Finding the share of Rb replaced by Cs that gives Rb2PdC2 (P-3m1) the desired entropy at 298 K

This section follows a search for the share of Rb replaced by Cs that brings the entropy at 298 K of Rb2PdC2 (P-3m1) to 39.39 J/(K·mol of atoms), with a tolerance of 0.10 J/(K·mol of atoms), based on PET-OMAD-S runs in UPET. Runs are available at 0, 25, 50, 75 and 100 % and at no other settings, which means the setting in question can only be one of these.

The search begins at 75 %, where the result is 38.73 J/(K·mol of atoms). As the result is too low and the direction of change is not yet known, the next run is placed at 50 %, which yields 37.29 J/(K·mol of atoms). That step led in the wrong direction, and a run on the opposite side, at 100 %, yields 39.43 J/(K·mol of atoms). This satisfies the tolerance, and the search is complete.